Selecting one of the crystals that contain niobium by its bulk modulus

To find which of 16 crystals that contain niobium has a bulk modulus of 224.55 GPa within 10.00 GPa, candidates are calculated one at a time with SevenNet-0 in SevenNet 0.13.0. The following values of volume per atom come from earlier calculations on the candidates.

| candidate | structure | volume per atom (Å³) |
|---|---|---|
| Nb4AgBiO12 | P-1 | 18.70 |
| Sc2TaNbO8 | C2 | 11.44 |
| ZrNbO4 | P-4m2 | 11.41 |
| Na2NbSbO6 | Fm-3m | 12.68 |
| CsNbSe3 | cubic perovskite | 28.33 |
| ZrNbPb2O6 | P4/mmm | 14.44 |
| Zr3Nb3Hg2 | P321 | 20.37 |
| Ba2TiNbO6 | P4/mmm | 13.79 |
| Nb4SiCN2 | C2/m | 13.31 |
| TaNbO4 | P2_1/c | 12.15 |
| TaNb5N6 | P-6m2 | 10.91 |
| TaNbW2 | F-43m | 17.06 |
| Ta2NbN3 | Amm2 | 11.01 |
| Ta2NbVN4 | Amm2 | 10.64 |
| Nb2SiC | R-3m | 14.32 |
| NbAlO4 | Pbcn | 10.39 |

Among crystals that contain niobium, a larger volume per atom has mostly gone with a lower bulk modulus in earlier results, and the search uses this as a guide. Starting with Sc2TaNbO8, the bulk modulus comes out at 132.97 GPa. The result is below the target. The next candidate, NbAlO4, has a smaller volume per atom of 10.39 Å³ and gives 224.06 GPa. At 224.06 GPa, NbAlO4 meets the target, and the search is complete after two runs.